Selection from crystals of space group P-3m1 that contain oxygen by band gap

Among 9 crystals of space group P-3m1 that contain oxygen, a crystal with a band gap of 1.0 eV, within 0.1 eV, is sought. Each candidate is calculated in turn with PBE using Quantum ESPRESSO.

The table lists the formation energy of the candidates, as obtained in earlier calculations.

```
candidate  formation energy (eV/atom)
ScBi3O6                         -1.57
Li2CoNiO4                       -1.34
HfAl2CdO6                       -2.57
Mg2ZnO3                         -2.21
CsLi3O2                         -1.42
Y2SO2                           -3.21
MgCu2SiO4                       -1.30
Hf2CO                           -1.68
K3ScV2O8                        -2.57
```

Earlier results for crystals of space group P-3m1 that contain oxygen show that a higher formation energy mostly comes with a smaller band gap. This trend guides the choice of candidates.

The first candidate is Y2SO2, with a calculated band gap of 3.0 eV. The result is too high. The next candidate, Mg2ZnO3, has a higher formation energy (-2.21 eV/atom) and gives 3.0 eV. This is above the target, so the next candidate has a higher formation energy: MgCu2SiO4, with a formation energy of -1.30 eV/atom. It gives 0.0 eV. A linear estimate based on the last two results points to a formation energy of about -1.60 eV/atom, and ScBi3O6, the nearest remaining candidate at -1.57 eV/atom, yields 1.0 eV. The search ends here, since this crystal meets the target within the tolerance.